## Determination of the biaxial strain in the (0001) plane at which CuSn (NiAs type) reaches a specified Drude plasma energy

This entry records the search for the biaxial strain in the (0001) plane at which the Drude plasma energy of CuSn (NiAs type) reaches 8.220 eV, within 0.007 eV. Each run is a PBEsol calculation performed in VASP 6.6.1. Calculations are available only at the following settings: -2.4, -1.2, 0, +1.2 and +2.4 %.

The search begins at -2.4 %, where the result is 8.308 eV. At the extreme setting used first, the value was too high. This leaves only the settings on one side to be tried. The run at -1.2 % gives 8.249 eV. The last step moved the value in the right direction but not far enough, so the next run is made further on, at +1.2 %. It gives 8.197 eV. A linear estimate based on the last two results places the target near +0.1 %. The closest setting that can be used is 0 %, and it yields 8.218 eV. The deviation from the target is within the tolerance, and the search stops here.